## YSc2GaN4 (I4/mmm): density against biaxial strain in the (100) plane

At which biaxial strain in the (100) plane does the density of YSc2GaN4 (I4/mmm) reach 5.462 g/cm³, within 0.010 g/cm³? Calculations with PBEsol in Quantum ESPRESSO answer this. The available settings are -3, -2, -1 and 0 %, and no others.

Start at 0 %. The result is 5.416 g/cm³.

The result is too low. Recall that stretching a crystal usually lowers its density. We therefore try -1 % and get 5.488 g/cm³.

No setting meets the target. The settings -1 % and 0 % are neighbours, and 5.462 g/cm³ lies between their results. Neither is close enough. The nearest is -1 %, which gives 5.488 g/cm³. Linear interpolation puts the target at about -0.6 %.